# Finding a crystal of chosen volume per atom among crystals that contain ruthenium

One candidate at a time, the volume per atom of 13 crystals that contain ruthenium is calculated with r2SCAN+SOC in the unnamed plane-wave code until one comes to 15.7 Å³ within 0.1 Å³.

Each candidate's mean atomic mass is known in advance:

```
candidate	mean atomic mass (u)
IrRuWMo (Pmmm)	143
Ru4SiGe (P4/mmm)	84
V5Ru (Cmmm)	59
RuSn2 (I4/mcm)	113
Al2Ru (Cmcm)	52
TiRu (CsCl type)	74
VIrRuGe (P4mm)	104
TaRu (Cmmm)	141
TiAl2Ru (F-43m)	51
TiRu2Si (Heusler)	70
RuMo3N4 (P-6m2)	56
PdRuSi2 (P4/mmm)	66
TiAl2Ru3 (P4/mmm)	68
```

In crystals that contain ruthenium, as earlier results show, a larger volume per atom mostly accompanies a higher mean atomic mass. The search uses this as a guide.

A first calculation, for PdRuSi2, gives 13.2 Å³. As the value is below the target, VIrRuGe is chosen next for its higher mean atomic mass of 104 u. It yields 13.7 Å³. Too low, so the search moves to a higher mean atomic mass and takes TaRu, with 141 u. The result is 15.7 Å³. The search ends with this crystal, which meets the target after three runs.